This section determines the biaxial strain in the (001) plane at which the maximum zone-centre phonon frequency without LO shift of ScPO4 (I-4) reaches 1052.3 cm⁻¹, within 0.6 cm⁻¹. The answer is obtained from PET-OMAD-S calculations in UPET. The available runs are restricted to the settings 0, +0.8, +1.6 and +2.4 %.

Starting at +1.6 %, the calculation returns 1056.2 cm⁻¹.

As the value is too high and its dependence on the setting is not yet known, the next run is placed at +2.4 %. It gives 1052.2 cm⁻¹. This meets the target within the tolerance, and the search is concluded.